### Searching crystals of space group P3m1 for a target minimum direct gap

Among 12 crystals of space group P3m1, we seek one with a minimum direct gap of 1.76 eV within 0.06 eV. The calculations use PBE as implemented in VASP, one candidate at a time.

Earlier calculations give the formation energy of each candidate, as listed below.

```
candidate,formation energy (eV/atom)
Zn4Te3Se,-0.501
LiAuCl2,-0.862
ZnCd3Se2S2,-0.635
SiGePb2C4,0.951
CdPbSe2,-0.484
SrSnO3,-1.898
Mg2Zn4SeS5,-0.958
SnC3O8,-0.737
LuInO3,-2.509
Mg2Cd2TeS3,-0.928
Zn2Hg2SeS3,-0.417
CaZrSeC,-0.486
```

In earlier results for crystals of space group P3m1, a higher formation energy usually accompanies a smaller minimum direct gap. Candidates are chosen with this in mind.

The search begins with LiAuCl2. Its minimum direct gap is 1.28 eV.

The value lies below the target, so we move to a lower formation energy. SrSnO3 has −1.898 eV/atom and gives 0.87 eV.

Against the rule of thumb, SrSnO3 increases the distance to the target. The formation energy is thus not all that counts. Since the value is below the target, we try LuInO3, with a lower formation energy of −2.509 eV/atom. This gives 1.78 eV.

The target, 1.76 eV, is thus met by this crystal. In total the search took three runs.